### Screening crystals that contain potassium for a specified band gap

For 9 crystals that contain potassium, the aim was to find one with a band gap of 3.365 eV, within 0.100 eV. The band gap was obtained one candidate at a time, with PBEsol+D3(BJ) in VASP. All structures used here had first been relaxed with r2SCAN. The candidates are listed below together with their mean atomic mass, known from before.

| candidate | structure | mean atomic mass (u) |
|---|---|---|
| Rb2KAsCl5F | I4mm | 48 |
| Rb2KAsClF5 | I4mm | 42 |
| K2BrClO6 | R3m | 29 |
| Rb2KAsF6 | Fm-3m | 40 |
| CsK3Tl4O4 | P1 | 94 |
| Cs3KTl4O4 | P1 | 110 |
| Rb2KAsCl6 | Fm-3m | 50 |
| KTlO | C2/m | 86 |
| KBrO3 | R3m | 33 |

Among crystals that contain potassium, earlier results indicate that the band gap is mostly smaller where the mean atomic mass is higher. This served as a guide in the search.

1. For Rb2KAsClF5, the first candidate, the band gap came out as 4.337 eV.
2. The result exceeded the target, and Rb2KAsCl6, whose mean atomic mass was 50 u, was chosen for its higher mean atomic mass. It gave 3.376 eV.

With this value the target of 3.365 eV is reached within the tolerance, and this crystal was taken as the answer after two runs.